We want the pressure at which ZnCO3 (R-3c) has a lattice parameter a of 4.637 Å, to within 0.003 Å. To find it we run PBEsol in VASP 6.6.1 at several settings. Runs are possible only at 0, 2.5, 5 and 10 GPa.

Our first setting is 0 GPa. It gives 4.665 Å.

Our last value was too high, and since pressure usually shortens the lattice parameters, we know where to look next. The run at 2.5 GPa gives 4.647 Å.

The linear estimate from the two latest results is about 3.9 GPa. At 5 GPa, the nearest available setting, the result is 4.631 Å.

The search ends without a match. The target of 4.637 Å lies between the results for 2.5 GPa and 5 GPa, which are neighbouring settings, but neither result is within the tolerance. The closer one is 5 GPa, with 4.631 Å. A straight line between the two results reaches the target at about 4.1 GPa.